Solving for share of Si replaced by C: the Young's modulus of Si (diamond)

Which share of Si replaced by C yields a Young's modulus of 786.89 GPa (within 50.00 GPa) for Si (diamond)? We answer with PBEsol calculations in VASP. Only 0, 62.5, 87.5 and 100 % are available as settings for the runs.

We start at 0 % and obtain 151.63 GPa. We start at the end of the available settings, and the value comes out too low. The remaining settings all lie on one side, so we take 62.5 % next and find 508.29 GPa. That moves toward the target but falls short, so the next run is at 100 %, which yields 1137.16 GPa. Through the last two results, a straight line hits the target near 79 %. At 87.5 %, the nearest setting we can use, we get 773.84 GPa. The result meets the target 786.89 GPa within the tolerance, and we stop here after four runs.